The task is to pick, from 10 crystals that contain indium, a crystal whose band gap is 0.47 eV, give or take 0.03 eV. Each candidate is calculated in turn with PBE, using GPAW.

Before we begin, it helps to look at the mean nearest-neighbour distance of each candidate. The values come from earlier calculations and are shown below.

```
candidate           mean nearest-neighbour distance (Å)
GaIn3Ag3Au (Amm2)                                2.9171
In2TeS2 (I4/mmm)                                 2.8483
In6AsP5 (P3m1)                                   2.5851
In2AuBi (F-43m)                                  3.2304
GaInP2 (P-4m2)                                   2.4586
In4As3P (Pmm2)                                   2.6280
NbInC2 (P6_3mc)                                  2.0624
Ba2NbInO6 (P4/mmm)                               2.1984
InAg2SbO5 (P4mm)                                 2.1527
In2CdS4 (spinel)                                 2.5888
```

Earlier results for crystals that contain indium show that those with a larger mean nearest-neighbour distance mostly have a smaller band gap. We can use this to guide our choice among the candidates. First we take In4As3P, for which the band gap is 0.00 eV. Too low, so next comes Ba2NbInO6 with a smaller mean nearest-neighbour distance of 2.1984 Å, giving 0.23 eV. Since the value is too low, a crystal with a smaller mean nearest-neighbour distance is chosen next. This is NbInC2, with 2.0624 Å, and it gives 0.48 eV. This lies close enough to 0.47 eV, so the search ends with this crystal after three runs.